Here we search for the strain along [100] under uniaxial stress at which the volume per atom of CdHg3Te3S (Pmm2) equals 34.43 Å³ to within 0.01 Å³, using PBE in Quantum ESPRESSO. We can only run the calculation at 0, +0.75, +1.5 and +2.25 %.

We start at +0.75 %, which gives 34.29 Å³.

The value so far is too low. Since stretching a crystal usually gives it more volume, the next setting to try is +2.25 %, which gave 34.43 Å³.

This meets the target of 34.43 Å³ within the tolerance, so no further runs are needed.